Among 16 crystals of space group I-4m2, one with a mean nearest-neighbour distance of 2.10 Å, within 0.04 Å, is sought. Each candidate gets a separate PBE calculation in CP2K 2026.2. The table lists the known mean atomic mass of each candidate.

\begin{tabular}{lr}
\hline
candidate & mean atomic mass (u) \\
\hline
RbZn2AsS & 64.64 \\
AlGa2N3 & 34.74 \\
SnBi2Te2S2 & 122.28 \\
ZrNiPtSi2 & 80.23 \\
ZrHfTiSiO8 & 39.47 \\
NbAl2Ir & 84.77 \\
GeBi2Te2S2 & 115.70 \\
Ga3SbP2 & 65.48 \\
ZrHfSe4 & 97.60 \\
TiVO4 & 27.13 \\
TiSeSN2 & 37.38 \\
Ge5Sn & 80.31 \\
Zn3Cd2O5 & 50.10 \\
W4BTe & 145.63 \\
PbBi2Te2S2 & 134.93 \\
Zn3Te2S & 80.57 \\
\hline
\end{tabular}

In earlier results for crystals of space group I-4m2, those with a higher mean atomic mass mostly have a larger mean nearest-neighbour distance. The choice of candidate follows this trend.

1. For GeBi2Te2S2, the first candidate, the mean nearest-neighbour distance comes out as 2.87 Å.
2. Too high, so the search moves to a lower mean atomic mass and takes ZrHfTiSiO8 (39.47 u), which yields 1.79 Å.
3. A straight line through the last two results puts the target at a mean atomic mass of about 61.35 u. Of the remaining candidates, RbZn2AsS comes nearest, at 64.64 u, and gives 2.52 Å.
4. A linear estimate gives a mean atomic mass of about 50.16 u for the target. Among those left, Zn3Cd2O5 with 50.10 u is closest, and its value is 2.08 Å.

With this result, the crystal sought is found after four runs.